Determination of the biaxial strain in the (001) plane at which Ba2HfTiO6 (Fm-3m) attains a specified mean nearest-neighbour distance

Which biaxial strain in the (001) plane gives Ba2HfTiO6 (Fm-3m) a mean nearest-neighbour distance of 2.213 Å, to a tolerance of 0.002 Å? Runs with PET-OMat-S in UPET settle the question. Results can be obtained at -1.2, 0, +1.2 and +2.4 % and at no other setting.

The initial run is made at 0 % and gives 2.201 Å. The search has so far produced a value that is too low. Because stretching a crystal usually moves its atoms apart, it proceeds to +1.2 %, where the result is 2.206 Å. A straight line through the last two runs reaches the target at about +2.9 %. The nearest available setting, +2.4 %, gives 2.212 Å. This falls within the tolerance of the target, so the search ends.